We want to find the biaxial strain in the (0001) plane at which WMoSe2S2 (P3m1) has a band gap of 0.25 eV, within 0.01 eV. The runs are done with LDA, using GPAW 26.7.0. The structures used here were not relaxed with the same method. They had been relaxed earlier with PBE+D3(BJ). It is worth stating the constraint explicitly: the only settings available for runs are -2, -1, 0 and +1 %.

The first run, at −2 %, gives 0.35 eV. With the first run at one end of the range and its value too high, there is only one direction left to search. 0 % comes next and yields 0.29 eV. If we draw a straight line through the last two points, it meets the target near +1.3 %. We take +1 %, the closest setting we have, and obtain 0.25 eV. The result is close enough to the target of 0.25 eV, and no further runs are needed.